This example shows how to search for the share of As replaced by N that brings the lattice parameter a of GaAs (zinc blende) to 5.676 Å, within 0.060 Å. Each run is a PBEsol calculation in VASP. Runs are possible at 0, 25, 50, 75 and 100 %, and at no other settings in between or beyond these.

At 100 %, the first run comes out at 4.496 Å. Our first run sat at one end of the range of settings, and the value it gave was too low. The only way forward is towards the other end, so we try 75 % next and obtain 4.799 Å. If we draw a straight line through the last two results, it meets the target at roughly 3 %. We therefore run at 0 %, the closest available setting, and get 5.664 Å. That is close enough. The answer is 0 %, giving 5.664 Å, found in three runs.